# Setting the biaxial strain in the (010) plane so that ZrTi3O8 (Cm) has the required effective electron mass

The effective electron mass of ZrTi3O8 (Cm) is to be brought to 0.64 mₑ, within 0.01 mₑ, by choosing the biaxial strain in the (010) plane. Each run is a vdW-DF-C09 calculation in SIESTA. The crystal structures had previously been relaxed with PBEsol. The runs are restricted to -3, -1.5, 0, +1.5 and +3 %, and no other settings are available.

A first calculation at +3 % yields 0.79 mₑ. The first run, at the outermost setting, gave a value that is too high. With that, the search can only move in one direction. Next comes +1.5 %, with a result of 0.71 mₑ.

A straight line through the two latest results meets the target near +0.2 %, so the next run is at 0 %: 0.64 mₑ. This is within the tolerance of the target, so the search ends here.